Finding the biaxial strain in its plane that gives AlCl3 (single layer) a target maximum zone-centre phonon frequency without LO shift

The goal is a maximum zone-centre phonon frequency without LO shift of 462.8 cm⁻¹, within 1.0 cm⁻¹, for AlCl3 (single layer), and the setting we vary is the biaxial strain in its plane. All runs use PBE in VASP. Runs are only possible at the following settings: 0, +1, +2 and +3 %.

The first run, at +3 %, gives 456.7 cm⁻¹. Since the extreme setting we began with gave a value that was too low, the search could only proceed in one direction. Running +1 % next gave 469.7 cm⁻¹. Fitting a straight line through the two most recent results gives about +2.1 %, and the nearest setting, +2 %, yields 463.2 cm⁻¹. This lies within the tolerance of the target, so the search ends here, after three runs.